### Search among crystals that contain caesium for a target volume per atom

To find which of 12 crystals that contain caesium has a volume per atom of 16.670 Å³ within 1.000 Å³, I calculated the candidates one by one with WC in Quantum ESPRESSO 7.5. Each candidate's mean atomic mass is known in advance, as shown in the table below.

| candidate | mean atomic mass (u) |
|---|---|
| Cs2LaAgCl6 (Fm-3m) | 73 |
| CsPbBr3 (cubic perovskite) | 116 |
| CsTlSnCl6 (F-43m) | 74 |
| CsK2Sb (Heusler) | 83 |
| Cs2O (R-3m) | 94 |
| CsK2P (Heusler) | 61 |
| CsBaI3 (Pnma) | 130 |
| CsF (rock salt) | 76 |
| Cs2NaAgF6 (Fm-3m) | 51 |
| CsAlO2 (Fd-3m) | 48 |
| CsCl (rock salt) | 84 |
| CsI (rock salt) | 130 |

In earlier results for crystals that contain caesium, the ones whose mean atomic mass is higher mostly have a volume per atom that is larger. This trend, which I apply only within crystals that contain caesium, guided the choice.

For the first candidate, Cs2O, the calculation gives 35.247 Å³.

The value is above the target. Moving to a lower mean atomic mass, I calculated Cs2NaAgF6, whose mean atomic mass is 51 u, and found 17.265 Å³.

That is within the tolerance of the target, and I stopped the search at this crystal.